Target band gap across crystals of two elements

Among 11 crystals of two elements, one with a band gap of 1.31 eV, within 0.08 eV, is sought. Each candidate gets a separate revPBE+D4 calculation in VASP.

The volume per atom of every candidate is known from earlier calculations:

| candidate | volume per atom (Å³) |
|---|---|
| K2S (antifluorite) | 35.2 |
| BiTe (rock salt) | 32.7 |
| GaAs (zinc blende) | 22.4 |
| ZnSe (zinc blende) | 22.6 |
| CeO2 (fluorite) | 13.3 |
| ZnS (wurtzite) | 19.3 |
| InSe (C2/m) | 25.6 |
| NaCl (CsCl type) | 21.5 |
| NiO (rock salt) | 9.2 |
| SnSe (rock salt) | 26.4 |
| CdS (zinc blende) | 25.1 |

Among crystals of two elements, earlier results link a larger volume per atom to a smaller band gap in most cases. The search uses this. First calculated is NiO: 2.66 eV. The value exceeds the target, which points to a larger volume per atom. ZnS, with 19.3 Å³, gives 2.41 eV. A larger volume per atom should lower the result, so SnSe (26.4 Å³) follows and gives 0.70 eV. The last two results, joined by a straight line, place the target at a volume per atom of about 23.9 Å³. CdS, at 25.1 Å³, is nearest and gives 1.27 eV. That matches the target of 1.31 eV, so this is the crystal sought. The search ends after four runs.